# Choosing the share of As replaced by Sb that gives Al4As3P (Cm) a wanted volume per atom

We look for the share of As replaced by Sb at which Al4As3P (Cm) has a volume per atom of 22.209 Å³. A deviation of up to 0.200 Å³ is accepted. The calculations use PET-MAD-S 1.6 in UPET 0.3.1. The available settings are limited to 0, 33.3, 66.7 and 100 %.

The first setting tried is 33.3 %. The calculation gives 23.832 Å³.

The result is above the target. A single run gives no direction. So a second run follows at 0 %, and it gives 22.306 Å³.

The result falls inside the tolerance. The search is complete.